**Search over share of I replaced by Br for the mean nearest-neighbour distance of Ti2I3Cl3 (Pm)**

Target: mean nearest-neighbour distance of Ti2I3Cl3 (Pm) at 2.533 Å ± 0.004 Å. Variable: share of I replaced by Br. Method optB88-vdW, program SIESTA. Runs are available only at 0, 33.3, 66.7 and 100 %.

First run at 0 % gives 2.562 Å. Result of the first run is above the target. That run already sat at the limit of the range, so the search can only move one way. 66.7 % gives 2.505 Å. A line through the last two results gives about 34 %. Nearest setting is 33.3 %, result 2.533 Å. That meets the tolerance. No further runs needed.